For BaSrTiSnO6 (Pmmm), we search for the pressure that gives a volume per atom of 13.4 Å³ within 0.1 Å³, calculating each setting with PBE in CP2K 2026.2. Keep in mind that calculations are available only at 0, 2.5, 5 and 7.5 GPa, so the answer has to be one of these settings.

Starting at 0 GPa, we find 13.7 Å³. So far the result is too high. Recall that pressure lowers the volume per atom. Following that, we try 2.5 GPa next and obtain 13.4 Å³. The target is met within the tolerance, and the search is complete.